Calculations with PBEsol in GPAW are used, one candidate at a time, to find which of 12 crystals of three elements reaches a minimum direct gap of 0.477 eV, allowing 0.100 eV. The crystal structures used here had been relaxed beforehand with PBE.

The following table lists the candidates with the mean atomic mass of each, taken as known.

```
candidate  structure  mean atomic mass (u)
Na2SO           P31m                  23.5
ScGa3O6           R3                  35.0
Hf2In2O7        C2/m                  63.5
CuScO2      P6_3/mmc                  35.1
RbLuO2          R-3m                  73.1
HfMoO5            Pm                  50.6
NbSbTe5           Pm                 121.8
Na2CO3          C2/m                  17.7
ZrSiO4        I4_1/a                  30.6
ZnCdSe2         P3m1                  83.9
Si3Ge3N8          R3                  29.6
Mg3Se2S         Imm2                  43.8
```

Earlier results for crystals of three elements point to a tendency for the minimum direct gap to be smaller when the mean atomic mass is higher, and the search makes use of this.

First to be calculated is Mg3Se2S, which comes out at 2.535 eV.

The value is too high, which points to a higher mean atomic mass. The next choice, ZnCdSe2 at 83.9 u, yields 0.514 eV.

The crystal ZnCdSe2 meets the target with 0.514 eV, after two runs.